# Finding the biaxial strain in the (001) plane that gives PtSeS (C2/m) the wanted density

Question: at which biaxial strain in the (001) plane does PtSeS (C2/m) reach a density of 9.371 g/cm³, to within 0.030 g/cm³? The answer comes from PBE+D3(BJ) calculations run in VASP. We only have calculations at -2.4, -1.6, -0.8 and 0 %, so those are the settings to choose from.

We start at 0 %, which gives 9.158 g/cm³. The value so far is too low. Since stretching a crystal usually lowers its density, the next setting to try is -1.6 %, which gives 9.446 g/cm³.

The target lies between the results at -1.6 % and 0 %, so the next run is at -0.8 %, in between. It gives 9.301 g/cm³. The search ends without a match. The target of 9.371 g/cm³ falls between the results for -1.6 % and -0.8 %, two neighbouring settings, and neither comes close enough. The nearest is -0.8 % at 9.301 g/cm³, and a linear estimate puts the target at about -1.19 %.